# Progress on adjusting biaxial strain in the (001) plane to bring the strain normal to the plane of FePt (P4/mmm) to a target value

For FePt (P4/mmm), the task is to tune the biaxial strain in the (001) plane until the strain normal to the plane is 1.4 %, within 0.2 %. Each setting is calculated with PBE in VASP. Only the settings -1.6, -0.8, +0.8 and +1.6 % are available for runs.

Our first calculation was done at +0.8 %. It gives −0.8 %. Our current value was too low. Physics helps here: a crystal that is stretched in a plane usually gets thinner across it. That fixes the side of the next setting, −0.8 %, and the run there gave 0.8 %. The last two runs define a straight line that crosses the target at about −1.40 %. At −1.6 %, the closest setting we can use, the result is 1.5 %. This result is inside the tolerance, so the search is complete.

All runs mentioned above appear in the table below, in the same order in which they were made.

```
strain (%)	normal strain (%)
0.8	-0.8
-0.8	0.8
-1.6	1.5
```